### Finding the biaxial strain in the (001) plane at which NbCoRuMo (Pmmm) reaches the wanted density of states near the Fermi level

The task is to find the biaxial strain in the (001) plane giving NbCoRuMo (Pmmm) a density of states near the Fermi level of 1.036 states/eV per atom, to within 0.006 states/eV per atom. Runs are done with PBE in VASP. Calculations can be run at -2.4, -1.2, 0, +1.2 and +2.4 % and at no other settings.

The first run, at 0 %, gives 1.089 states/eV per atom. This is too high, and one run does not show which way to go, so a second run follows at +2.4 %. It gives 1.174 states/eV per atom. A straight line through the last two runs reaches the target at about -1.5 %. The nearest available setting, -1.2 %, gives 1.051 states/eV per atom. The change went the right way but not far enough. Moving on to -2.4 % gives 1.036 states/eV per atom. The target, 1.036 states/eV per atom, is met within tolerance. Search complete.

All runs described above, in the order made:

| strain (%) | DOS within 0.2 eV of the Fermi level (states/eV per atom) |
|---|---|
| 0 | 1.089 |
| 2.4 | 1.174 |
| -1.2 | 1.051 |
| -2.4 | 1.036 |